Adjusting the biaxial strain in the (001) plane to set the mean nearest-neighbour distance of Ba2ScNbO6 (P4/mmm)

This section asks which biaxial strain in the (001) plane gives Ba2ScNbO6 (P4/mmm) a mean nearest-neighbour distance of 2.1875 Å, within 0.0010 Å. Each run is a MACE-MPA-0 calculation in MACE. The calculations are limited to a fixed set of settings, namely -1.6, -0.8, 0, +0.8 and +1.6 %.

The first run, at 0 %, gives 2.2016 Å. So far the value is too high. Since stretching a crystal usually moves its atoms apart, the next run moves to the side that this points to, with -1.6 %, and gives 2.1873 Å. That meets the target: at -1.6 %, the result is 2.1873 Å, after two runs in total. By interpolation between the runs, 2.1875 Å itself corresponds to about -1.578 %.